The question addressed here is at which share of Br replaced by I the electronic permittivity of BeBr2 (Ibam) equals 3.69 to within 0.04. Calculations with PBE+D3(BJ) in VASP are used to answer it. The available runs are restricted to the settings 0, 25, 50, 75 and 100 %.

A first calculation at 100 % gives 3.94.

Because the initial run was made at the extreme setting and its value was too high, the search could continue in one direction only. At 50 % the value is 3.47.

A linear estimate from the last two runs places the target near 73 %. The closest setting available, 75 %, yields 3.68.

With this result the target of 3.69 is met within the tolerance, and the search ends.